## A target band gap among crystals that contain selenium

Which of 8 crystals that contain selenium has a band gap of 2.2 eV, within 0.1 eV? To find out, I calculated the band gap with HSE06@PBE in GPAW 26.7.0 for one candidate after another. The structures used here had already been relaxed with PBE. The mean atomic mass of each candidate was already known. I list it below.

```
candidate          mean atomic mass (u)
Cd8SeS7 (P3m1)                     75.2
Pb3Se2S (P-3m1)                   135.3
Pb2TeSe (R-3m)                    155.2
LiInSe2 (R3m)                      69.9
Mg5ZnSe6 (R3)                      55.1
LuYSe2F2 (R-3m)                    76.6
Mg4ZnSe5 (I4/m)                    55.7
Zn3CdSe2S2 (P3m1)                  66.3
```

I chose candidates using a trend from earlier results for crystals that contain selenium. Within this group, a higher mean atomic mass is mostly accompanied by a smaller band gap.

I started with LiInSe2, whose band gap came out as 1.0 eV. Since the result was too low, the next candidate needed a lower mean atomic mass. I chose Mg5ZnSe6, with 55.1 u, and got 3.2 eV. Following a straight line through the last two results leads to a mean atomic mass of about 61.8 u. I ran Zn3CdSe2S2, the nearest remaining candidate at 66.3 u, and obtained 1.6 eV. The last two results place the target at a mean atomic mass of about 62.1 u on a straight line. Nearest among the remaining crystals is Mg4ZnSe5 (55.7 u), which gave 1.8 eV. After four runs, I stopped the search without a match. Judging from the results so far and the rule that guided the search, the wanted crystal should have a mean atomic mass between 55.1 u and 55.7 u, but none of the untried candidates lies in that range. The closest result was that of Mg4ZnSe5, at 1.8 eV.